# Selecting among crystals of space group R3m that contain selenium by their effective hole masses

I ask which of 10 crystals of space group R3m that contain selenium has an effective hole mass of 0.392 mₑ, within 0.020 mₑ, and calculate the effective hole mass one candidate at a time with PBE+D3(BJ) in the unnamed plane-wave code.

I start from the minimum direct gap values of the candidates, known from earlier calculations and collected in the following table.

| candidate | minimum direct gap (eV) |
|---|---|
| ZnPbTeSe | 1.18 |
| ZnSnSe2 | 0.55 |
| InSe | 0.30 |
| GaInSe3 | 0.42 |
| Bi2TeSeS | 0.81 |
| CdPbTeSe | 1.02 |
| HgPbTeSe | 0.89 |
| MoSe2 | 1.54 |
| GaInSe2 | 0.34 |
| WSeS | 1.82 |

For crystals of space group R3m that contain selenium, earlier results indicate that the effective hole mass is mostly larger where the minimum direct gap is larger. This guides my choice. Bi2TeSeS is calculated first and gives 0.256 mₑ. Since the value is too low, the next candidate should have a larger minimum direct gap. I take CdPbTeSe (1.02 eV), which yields 0.742 mₑ. A linear estimate from the last two points gives a minimum direct gap of about 0.87 eV. I therefore calculate HgPbTeSe, with 0.89 eV the closest remaining, and get 0.575 mₑ. I stopped the search once no untried candidate remained with minimum direct gap between 0.81 eV and 0.89 eV, the range implied by my results and by the search rule. In total I made three runs. The closest I came was Bi2TeSeS's 0.256 mₑ.